# Candidates among crystals with the rutile structure for a set band gap

The search covers 9 crystals with the rutile structure. The goal is a band gap within 0.100 eV of 3.421 eV, computed with LDA (VWN) in FLEUR MaX-R8.1 for one candidate after another. The geometries come from a prior relaxation with PBEsol. The table lists the known mean atomic mass of every candidate.

```
candidate  mean atomic mass (u)
MgBr2                      61.4
K2O                        31.4
Li2O                       10.0
TiO2                       26.6
MgH2                        8.8
MnF2                       31.0
GeO2                       34.9
RuPb2                     171.8
RuO2                       44.4
```

Among crystals with the rutile structure, a higher mean atomic mass has mostly gone with a smaller band gap in earlier results, and the search uses this. For TiO2, the first candidate, the calculated band gap is 1.799 eV. Since the value falls short of the target, we pick MgH2, with a lower mean atomic mass of 8.8 u. Its result is 3.354 eV. This crystal is the one that was looked for, so the search ends after two runs.